For 10 crystals that contain bromine, the question is which one reaches a longitudinal speed of sound of 3.3 km/s within 0.1 km/s. One candidate after another is calculated with PBEsol, using SIESTA. For each candidate, the volume per atom is known from earlier calculations and is given here.

| candidate | volume per atom (Å³) |
|---|---|
| Li6BrClO2 (P4/mmm) | 11.982 |
| Li4BrCl3 (R-3m) | 17.406 |
| CsBr (rock salt) | 44.317 |
| Ag2BrCl (R-3m) | 21.694 |
| Cu4I3Br (P-43m) | 26.106 |
| Cu2BrCl (R-3m) | 17.170 |
| TlBr (CsCl type) | 30.174 |
| Li4BrN (R-3m) | 13.792 |
| Cs2Pb2I3Br3 (Cmmm) | 45.410 |
| K3AgBr4 (Pm-3m) | 31.290 |

For crystals that contain bromine, earlier results indicate that the longitudinal speed of sound is mostly lower where the volume per atom is larger. This trend guides the choice.

The search starts with Cs2Pb2I3Br3, whose longitudinal speed of sound is found to be 2.4 km/s. Too low a result leads to CsBr, a candidate with a smaller volume per atom (44.317 Å³). The calculation gives 2.8 km/s. A smaller volume per atom is needed after this low result, and K3AgBr4, at 31.290 Å³, is calculated next, giving 3.1 km/s. A straight line through the last two results places the target at a volume per atom of about 22.605 Å³. Of the remaining candidates, Ag2BrCl comes closest (21.694 Å³), and it gives 3.2 km/s. With this value inside the tolerance, the search is complete after four runs.